The question is at what strain along [1-100] under uniaxial stress the transverse strain of TiHgO3 (R-3c) reaches -0.33 %, to within 0.07 %. It is answered by calculations with PET-MAD-S 1.6 in UPET. For reference, the available settings are -2, -1, +1 and +2 %, and no others.

At -2 % the calculation returns 0.67 %. +1 % was chosen next because a crystal that is stretched in one direction usually shrinks across it and the last value was too high. It comes out at -0.33 %. That is within the tolerance of the target, so the search stops here after two runs.